## Finding a crystal with a chosen ionisation energy among single layers

This search looks among 9 single layers for one whose ionisation energy is 5.71 eV within 0.05 eV, calculating candidates one by one with HSEsol in VASP. The crystal structures used here had been relaxed beforehand with a different method, PBE. The candidates and their band gaps, known from earlier calculations, are listed below.

| candidate | band gap (eV) |
|---|---|
| LaBiSeSO | 1.26 |
| ZrHfSeS5 | 1.78 |
| V2Sn3O8 | 3.15 |
| V2WMoO10 | 2.55 |
| BiSb3Te2Se4 | 1.20 |
| Ge2BrN | 1.50 |
| Sc2Sb2Te3SeS2 | 1.19 |
| Ti3Se5S | 1.48 |
| BP | 1.36 |

Since earlier results for single layers show a larger band gap mostly accompanying a higher ionisation energy, the search among them relied on this tendency.

For the first candidate, BiSb3Te2Se4, the calculation gives 6.04 eV.

Since the result lies above the target, we turn to a crystal with a smaller band gap, namely Sc2Sb2Te3SeS2 (1.19 eV), which yields 5.70 eV.

The search thus ends with this crystal as the one that was sought.